### How to screen crystals that contain aluminium for a target Debye temperature

In this example, the question is which of 10 crystals that contain aluminium has a Debye temperature of 296 K, within 10 K. We calculate the Debye temperature for one candidate at a time, using MACE-MPA-0 in MACE.

Before we start, let's look at the mean nearest-neighbour distance of each candidate, as found in earlier calculations.

```
candidate,mean nearest-neighbour distance (Å)
AlGa2Sb2As (P3m1),2.5777
Zr4AlC3 (P6_3/mmc),2.3895
AlSb3As2P2 (Pmm2),2.5829
ScHfAlGa (Imma),2.9513
TiAl3 (Cu3Au type),2.8002
ScAlIn2O6 (P-6m2),2.0199
Al4CoCu (C2/m),2.5784
Al2SiGeO7 (Cm),1.7146
Al8AsP7 (R3),2.3449
AlGa2SbP2 (P3m1),2.4262
```

Earlier results for crystals that contain aluminium show that those with a larger mean nearest-neighbour distance mostly have a lower Debye temperature. We can use this to guide the choice. As a first try, ScAlIn2O6 gives 517 K. The value lies above the target. A crystal with a larger mean nearest-neighbour distance is therefore next: AlGa2Sb2As, whose mean nearest-neighbour distance is 2.5777 Å. It gives 257 K. Next, we draw a straight line through the last two results. It meets the target near a mean nearest-neighbour distance of 2.4940 Å, so we take AlGa2SbP2, the closest remaining candidate at 2.4262 Å, and get 325 K. After three runs, it is time to take stock. The rule behind the search, together with the results we have, places the wanted mean nearest-neighbour distance between 2.4262 Å and 2.5777 Å. No candidate that is still untried lies in that range. Of everything computed, AlGa2SbP2 came nearest, at 325 K.